For FeSe2 (Pnnm), we seek the biaxial strain in the (010) plane that brings the density to 7.00 g/cm³, allowing a deviation of 0.01 g/cm³. The values come from SevenNet calculations with SevenNet-l3i5. Calculations are available at -1, 0, +1 and +2 % and at no other settings.

At 0 %, the starting point, the result is 7.08 g/cm³. With the current result too high, the next step follows from the fact that stretching a crystal usually lowers its density. That step is +2 %, and its value is 6.92 g/cm³. A straight line through the last two runs reaches the target at about +1.0 %. The nearest available setting is +1 %, which gives 7.00 g/cm³. That is close enough to the target of 7.00 g/cm³, so no further run is needed.